For ZrHf2S6 (P-3m1) we seek the shear strain between [11-20] and [1-100] that brings its mean nearest-neighbour distance to 2.531 Å, allowing a tolerance of 0.001 Å. The calculations are run with PBE+D3(BJ) in VASP 6.6.1. It should be borne in mind that the computations are limited to 0, +1.5, +3 and +4.5 %.

The opening run is made at 0 %, and it returns 2.543 Å.

The opening run, at an extreme setting, gave too high a value. That leaves settings on a single side. Next is +1.5 %, with a result of 2.537 Å.

A linear estimate from the last two runs puts the target at roughly +3.0 %. The nearest setting we can use is +3 %, and there the result is 2.531 Å.

That result is close enough to the target of 2.531 Å, and the search ends after three runs.